For Ge2TeSe (single layer), the aim is an ionisation energy of 4.309 eV, within 0.010 eV, by adjusting the strain along a shortest lattice vector under uniaxial stress. Each run is calculated with PBE in VASP 6.6.1. No settings other than -1, 0, +1 and +2 % were accessible to the calculations.

A first calculation at 0 % gives 4.372 eV. The value is too high, but one run cannot show the direction. A second run at +1 % gives 4.445 eV. A straight line through the last two runs reaches the target at about −0.9 %. The nearest available setting, −1 %, gives 4.304 eV. The result meets the target of 4.309 eV within the tolerance, so the search stops here.